Here we look for the biaxial strain in the (0001) plane at which the density of TiZnO3 (R-3) equals 5.26 g/cm³, within 0.01 g/cm³, based on rigid-ion Morse calculations in LAMMPS 22 Jul 2025. Runs are available only at the following settings: -1.2, 0, +1.2 and +2.4 %.

A first run at +1.2 % yields 5.08 g/cm³. So far the result is too low. It is known that stretching a crystal usually lowers its density, which points the search toward -1.2 %. That run gives 5.26 g/cm³. That falls within the tolerance, which completes the search in two runs.